**Finding the biaxial strain in the (0001) plane that gives TiAlMoC (P-3m1) a chosen volume per atom**

The question is which biaxial strain in the (0001) plane brings the volume per atom of TiAlMoC (P-3m1) to 14.07 Å³, within 0.03 Å³. Calculations with PET-OMat-S in UPET 0.3.1 answer it. Runs are possible only at 0, +1, +2 and +3 %.

Run one is at 0 %. It gives 13.67 Å³. The value so far is too low. It is known that stretching a crystal usually gives it more volume. This points to +1 %. The run there gave 13.86 Å³. The linear estimate from the last two runs is about +2.1 %. The closest setting on offer is +2 %. The result is 14.06 Å³. This matches the target within the tolerance. The search ends here.